# Finding the biaxial strain in the (100) plane that gives VPb2SbO6 (Amm2) the wanted band gap

Here's a search for the biaxial strain in the (100) plane at which VPb2SbO6 (Amm2) has a band gap of 1.407 eV (tolerance 0.004 eV). All runs are LDA, done in VASP 6.6.1. Structural relaxation was done separately, with PBE, before any of these values were calculated. Keep in mind that runs are only possible at 0, +0.75, +1.5 and +2.25 %, so the answer has to be one of those settings.

First run: +0.75 %, giving 1.377 eV. The value is below the target, but a single run doesn't show the direction. A second run at 0 % gives 1.345 eV.

From the last two runs, a linear estimate gives about +1.45 %. The next run is at +1.5 %, the closest setting available, and it gives 1.405 eV. That sits within the tolerance of the target, so no further runs are needed. Total: three runs.

The table below gathers every run from the steps above, in chronological order.

| strain (%) | band gap (eV) |
|---|---|
| 0.75 | 1.377 |
| 0 | 1.345 |
| 1.5 | 1.405 |